Task: find the pressure at which the minimum direct gap of B2PN (Amm2) reaches 1.26 eV, within 0.01 eV. We answer this with r2SCAN+D4 calculations in the unnamed plane-wave code. The available settings are 0, 1, 2 and 3 GPa. No other values can be used.

At 1 GPa, the first run gives 1.35 eV. Too high. With only one run, the direction is unknown. So we try 2 GPa next and get 1.30 eV. We draw a straight line through the last two results. It meets the target at about 2.8 GPa. We run at 3 GPa, the closest setting we have, and get 1.26 eV. The result is within the tolerance. The search is done.